Using PET-OMAD-S in UPET, I searched for the pressure at which RbLaO2 (R-3m) has a density of 5.72 g/cm³, to within 0.03 g/cm³. The available runs cover 0, 2.5, 5 and 7.5 GPa and nothing in between.

Starting at 0 GPa, I obtain 5.54 g/cm³. With the value too low, I used what is known from physics: pressure raises the density. That pointed me to 5 GPa, and the run gave 5.95 g/cm³. A straight line through the last two runs reaches the target at about 2.2 GPa. The nearest setting available is 2.5 GPa, which gives 5.73 g/cm³. This lies close enough to the target of 5.72 g/cm³, and I stopped after three runs.